### Finding the strain along [0001] under uniaxial stress that gives ZnS (P3m1) a target volume per atom

For ZnS (P3m1) we ask which strain along [0001] under uniaxial stress gives a volume per atom of 19.70 Å³ within 0.01 Å³. The answer comes from a series of Stillinger-Weber calculations carried out in LAMMPS. Keep in mind that runs are possible only at -3.6, -2.4, -1.2 and 0 %.

Our first calculation is at 0 %. It gives 19.75 Å³.

At this point the value is too high. Recall that stretching a crystal usually gives it more volume. Following this, we move to -1.2 %, which gives 19.70 Å³.

Since this lies within the tolerance, we stop here.